Which strain along [0001] under uniaxial stress gives AlGa2In3N6 (P31m) a minimum direct gap of 1.657 eV, within 0.020 eV, is determined here by calculations with mBJ in VASP. All structures had first been relaxed with PBEsol. Runs could be performed at -3, -1.5, 0, +1.5 and +3 % and at no other settings.

To begin with, a run at 0 % gives 1.619 eV.

Too low as it stands, the result leaves the direction open, so the next run is placed at -3 %. It gives 1.802 eV.

The target lies between the results at -3 % and 0 %, so the next run is at -1.5 %, between the two. It gives 1.717 eV.

The search therefore ends without a match. Its closest result is 1.619 eV, obtained with 0 %. The target of 1.657 eV lies between the results for -1.5 % and 0 %, and a straight line through them would reach it at roughly -0.6 %.